# Adjusting pressure to reach a chosen lattice parameter a in KLiTa2O6 (R3)

Question: at which pressure does the lattice parameter a of KLiTa2O6 (R3) reach 5.4786 Å, within 0.0060 Å? Calculations with SevenNet-l3i5+D3(BJ) in SevenNet 0.13.0 are used to find out. Runs can be done only at 0, 1.5, 3 and 6 GPa.

Run 1, at 0 GPa, yields 5.5425 Å.

So far the value is too high. Known from physics: pressure usually shortens the lattice parameters. Next run uses 1.5 GPa and gives 5.5061 Å.

Straight-line estimate: 2.6 GPa. The run at 3 GPa, nearest to it, yields 5.4746 Å.

Close enough to 5.4786 Å. Stopped after three runs.